For ScAlN2 (Pna2_1), which biaxial strain in the (100) plane gives an effective hole mass of 0.77 mₑ? Within 0.01 mₑ is close enough. Calculations with LDA in SIESTA will tell. The calculations used structures already relaxed with a different method, PBEsol. The available settings are -2.25, -1.5, -0.75 and 0 %. No others can be run.

A first calculation at 0 % gives 0.83 mₑ. Starting at an extreme setting gave a value that was too high. Only one direction is now open. The next run uses -1.5 % and returns 0.71 mₑ. A linear estimate from the last two points puts the target near -0.75 %. We run at -0.75 %, the closest setting on offer, and get 0.77 mₑ. That lies within the tolerance. The search is complete after three runs.